The aim was a mean nearest-neighbour distance of 2.4623 Å for Al3SbAsP (P3m1), with a tolerance of 0.0020 Å, reached by varying the biaxial strain in the (0001) plane. All runs were done in VASP at the LAK level. Runs were available for -4.5, -3, -1.5 and 0 %, and only for these.

The run at 0 % came first and yielded 2.4700 Å. It is known that stretching a crystal usually moves its atoms apart. With the value too high, -3 % was chosen next and gave 2.4494 Å. From the last two runs, a linear estimate placed the target near -1.1 %. Since -1.5 % was the closest available setting, it was used, giving 2.4609 Å. With this the target of 2.4623 Å was met within the tolerance, and the search stopped.